The aim is to find, among 15 crystals that contain tantalum, a crystal whose formation energy is within 0.1000 eV/atom of -3.5493 eV/atom. Each candidate is calculated in turn with r2SCAN in VASP 6.6.1.

The table lists the mean nearest-neighbour distance of each candidate from previous calculations.

\begin{tabular}{lrr}
\hline
candidate & structure & mean nearest-neighbour distance (Å) \\
\hline
TaNbN2 & P4/mmm & 2.20 \\
Sc2TaNbO8 & P1 & 1.94 \\
TaAg3 & Cu3Au type & 2.92 \\
Ta3Nb2WC6 & P-62m & 2.24 \\
TaN & P-62m & 2.08 \\
LuTaS2 & P-6m2 & 2.54 \\
TaNbAg2O6 & R-3 & 2.08 \\
Ta2VCN2 & Pm & 2.06 \\
Ta5VC6 & P-3m1 & 2.20 \\
Ba3SrTa2O9 & P6\_3/mmc & 2.16 \\
Mg2TaN3 & C2/m & 2.13 \\
TaNbSi2 & R-3m & 2.57 \\
TaNb3N4 & P2\_1/m & 2.14 \\
LaY3Ta2Nb2O16 & C2 & 1.96 \\
ZrTaSi & Ima2 & 2.67 \\
\hline
\end{tabular}

The choice uses the trend found earlier for crystals that contain tantalum: a larger mean nearest-neighbour distance mostly comes with a higher formation energy.

The first candidate, LuTaS2, gives -1.1257 eV/atom.

Being too high, the result calls for a smaller mean nearest-neighbour distance. LaY3Ta2Nb2O16, with 1.96 Å, gives -3.5433 eV/atom.

This result is within tolerance of the target, so this is the crystal sought.